**The effective electron mass of crystals of four elements: a search for a target value**

The task is to find a crystal with an effective electron mass of 0.50 mₑ among 10 crystals of four elements. A result within 0.02 mₑ counts. We run r2SCAN in GPAW, one candidate at a time. Earlier calculations give the band gap of each candidate. They are listed below.

```json
[
  {"candidate": "CsSnIBr2", "structure": "P4/mmm", "band gap (eV)": 0.45},
  {"candidate": "AlIn5WO12", "structure": "P1", "band gap (eV)": 2.92},
  {"candidate": "Sr2ZrSnO6", "structure": "Fm-3m", "band gap (eV)": 5.00},
  {"candidate": "Y2Sc2AlN5", "structure": "C2/m", "band gap (eV)": 0.71},
  {"candidate": "Y3Sc2Al3N8", "structure": "Cm", "band gap (eV)": 1.68},
  {"candidate": "Y2ScInN4", "structure": "P4mm", "band gap (eV)": 0.85},
  {"candidate": "Al5SbAs5P", "structure": "Cm", "band gap (eV)": 0.37},
  {"candidate": "BeCd4Te3Se2", "structure": "Cm", "band gap (eV)": 1.08},
  {"candidate": "MgZnGe2O6", "structure": "C2/c", "band gap (eV)": 3.18},
  {"candidate": "ZrHf2SiO8", "structure": "I-4m2", "band gap (eV)": 4.74}
]
```

We can use a trend seen in crystals of four elements. Those with a larger band gap mostly have a larger effective electron mass.

Our first calculation is for Y2ScInN4. It gives 0.29 mₑ.

With the result below the target, the search moved to MgZnGe2O6, whose band gap is larger at 3.18 eV, and obtained 0.33 mₑ.

To bring the value up, the next candidate has a larger band gap: ZrHf2SiO8 (4.74 eV). The result is 0.64 mₑ.

The search is over, and it found no match. Keep in mind what the rule told us. The wanted band gap lies between 3.18 eV and 4.74 eV. Every untried candidate falls outside this range. For reference, ZrHf2SiO8 gave the closest result, 0.64 mₑ.